Which of the crystals of four elements has the wanted bulk modulus

Using the unnamed code with r2SCAN+D3(BJ), the bulk modulus is calculated for one of 11 crystals of four elements after another, until one comes within 7.00 GPa of 199.70 GPa. The formation energy of each candidate comes from earlier calculations and is collected in the following table.

\begin{tabular}{lrr}
\hline
candidate & structure & formation energy (eV/atom) \\
\hline
TeH4CN2 & P2\_1/c & -0.098 \\
In4TeSeS2 & P3m1 & -0.627 \\
Al3Ga2InN6 & P31m & -1.056 \\
Ga4TeSe2S & P3m1 & -0.612 \\
MgZnH4O4 & C2/m & -1.589 \\
TiNbPC & P4/mmm & -0.685 \\
K2MgZnF6 & Fm-3m & -3.236 \\
In6Sb2As3P & P31m & -0.292 \\
YScInN3 & P3m1 & -1.403 \\
AlInCu2O4 & P-3m1 & -1.704 \\
Ba2TiSiO6 & Fm-3m & -3.189 \\
\hline
\end{tabular}

For crystals of four elements, earlier results point to a simple pattern: the formation energy and the bulk modulus tend to move in opposite directions. A higher formation energy mostly means a lower bulk modulus, and the choice follows from that.

Starting with TeH4CN2, the calculation gives 12.21 GPa. That is below the target. Next comes Ba2TiSiO6, with a lower formation energy of -3.189 eV/atom, and it gives 199.21 GPa. That is close enough to 199.70 GPa, which makes this the crystal the search was after.